The share of As replaced by P at which InAs (zinc blende) attains a bulk modulus of 53.11 GPa, within 0.80 GPa, is sought through calculations with GFN1-xTB in tblite 0.8.0. Values exist only at 0, 25, 50, 75 and 100 %, with no intermediate settings.

Initially, at 50 %, the value is 60.31 GPa. As the value is too high and the trend unknown, a second run at 0 % yields 52.69 GPa. The result matches the target of 53.11 GPa within the tolerance, so the search ends after two runs.